It was to be found at which strain along [001] under uniaxial stress the volume per atom of Hf2TiGeO8 (P2) comes to 12.539 Å³, within 0.006 Å³. For this, calculations were run with PBEsol in GPAW. Calculations are restricted to the settings -1.5, -0.75, 0, +0.75 and +1.5 %, and no others can be run.

First, a run at −1.5 % was made, giving 12.427 Å³. So far the value is too low. The next setting, −0.75 %, was picked on the side indicated by the fact that stretching a crystal usually gives it more volume, and it gave 12.459 Å³. This moved toward the target but not far enough, and the next run was made further on, at +0.75 %. It gave 12.516 Å³. A linear estimate from the last two runs puts the target at about +1.36 %, so the nearest setting available, +1.5 %, was used next. It gave 12.543 Å³. The target of 12.539 Å³ is met within the tolerance, so no further runs were needed.